Calculations with PET-OMat-S in UPET are made one candidate at a time to find which of 10 crystals of space group P3m1 has a density of 9.1 g/cm³, within 0.2 g/cm³.

For every candidate, the mean atomic mass is known in advance, as listed here.

```
candidate	mean atomic mass (u)
Mg2Cu4Te3S3	65.15
AlInB4N6	22.42
HfNbRuN3	69.08
CaGaGeH	45.86
GaIn2As2N	77.20
Ga5SbAs6	76.66
AlIn5As3N3	72.32
Ni2Cu3Ag4Sn3	91.30
MgCdTeSe	85.82
Sc3BN4	25.21
```

As a guide, earlier data on crystals of space group P3m1 show that the density is mostly higher for those whose mean atomic mass is higher. For Sc3BN4, the first candidate, the density comes out as 3.3 g/cm³. Since the value falls short of the target, a crystal with a higher mean atomic mass is chosen next. This is MgCdTeSe, at 85.82 u, which gives 4.5 g/cm³. The result is too low. The next candidate, Ni2Cu3Ag4Sn3, has a higher mean atomic mass (91.30 u) and gives 9.2 g/cm³. The result agrees with the target of 9.1 g/cm³ within the tolerance. The search ends with this crystal.